Calculations with PBEsol in VASP are used to find the share of Sc replaced by In that gives ScN (rock salt) a shear modulus of 121.8 GPa, with a tolerance of 3.0 GPa. Runs are available at 0, 25, 50, 75 and 100 % and at no intermediate or further settings.

The run at 100 % is the first and gives 104.6 GPa.

With the first run at the edge of the range giving too low a value, the search could only move in one direction. 50 % was therefore used next and gave 120.8 GPa.

This is within the tolerance, so the search ends after two runs.